The task is to find the strain along [100] under uniaxial stress at which Cr2Al (I4/mmm) has a uniaxial stress of 5.37 GPa, to within 0.60 GPa. The calculations use PBEsol in the unnamed code. The choice of settings is limited to -2, -1, +1 and +2 %.

At −1 %, the first calculation yields −3.05 GPa.

It is known that more stretching needs more tensile stress. The value so far is too low, so the next run uses +2 %, with a result of 5.50 GPa.

The result lies within the tolerance, and the target of 5.37 GPa is met after two runs.